At what pressure does the change in volume per atom of BaSrZr2O6 (P4/mmm) come to -4.0 %, within 0.1 %? Calculations with rigid-ion Morse in LAMMPS 22 Jul 2025 answer this. The runs are restricted to 2, 4, 6 and 8 GPa.

At 2 GPa the result is -1.1 %. The next run uses 6 GPa and gives -3.0 %. It lies on the only remaining side, because the first run, at an extreme setting, was too high. By a straight line through the two latest runs, the target lies at about 8.1 GPa, so 8 GPa is next, giving -3.9 %. This is within the tolerance of the target, and the search ends.